The aim is to find the strain along [11-20] under uniaxial stress at which the transverse strain of MoSe2 (P6_3/mmc) reaches 0.166 %, within 0.030 %. Calculations with LDA in CP2K are used to answer this. At settings other than -1.5, -0.75, +0.75 and +1.5 %, no runs could be done.

We start at −1.5 %, which gives 0.319 %.
Up to this point the value was too high. It is known that a crystal that is stretched in one direction usually shrinks across it, so the search moved to −0.75 % and obtained 0.161 %.
This meets the target within the tolerance, which ended the search.